Calculations with LDA, run in CP2K, are used here to find the pressure that brings the density of Sb4N3F3 (C2/m) to 7.393 g/cm³ within 0.050 g/cm³. The search is confined to 0, 3, 6 and 12 GPa, as these are the only settings at which runs can be made.

At 0 GPa, the starting point, the result is 6.454 g/cm³. It is well established that pressure raises the density. Given that the current value is too low, 6 GPa is the natural next choice, and it yields 7.013 g/cm³.

The last two points, joined by a straight line, suggest about 10.1 GPa. Taking the nearest setting, 12 GPa, the result is 7.427 g/cm³. Close enough: the search is complete.